Thickness of a film with (010) faces required for a target density of states near the Fermi level in MoAsP (Cmc2_1)

To find at which thickness of a film with (010) faces the density of states near the Fermi level of MoAsP (Cmc2_1) comes to 0.64 states/eV per atom, within 0.02 states/eV per atom, we ran calculations with r2SCAN in VASP. Runs are possible at 5.7, 11.5, 17.2 and 22.9 Å and at no other setting.

The first run, at 11.5 Å, gives 0.29 states/eV per atom. The value is too low, and a single run does not indicate the direction. A second run at 22.9 Å therefore follows, and it gives 0.24 states/eV per atom. The value moved away from the target, so the search continues on the other side, at 5.7 Å. It gives 0.63 states/eV per atom. This is within the tolerance, so the search ends here after three runs.